The question here is at which biaxial strain in the (001) plane the volume per atom of InAuO (Cmme) reaches 21.53 Å³, within 0.01 Å³. We answer it with PBE calculations in VASP. Only the settings -2.25, -1.5, -0.75 and 0 % can be computed, and the search is restricted to these values.

We start at 0 % and obtain 21.58 Å³.

The result so far is too high, and stretching a crystal usually gives it more volume. On that basis the search continues with -0.75 %, which returns 21.53 Å³.

This is within the tolerance, so the search ends here.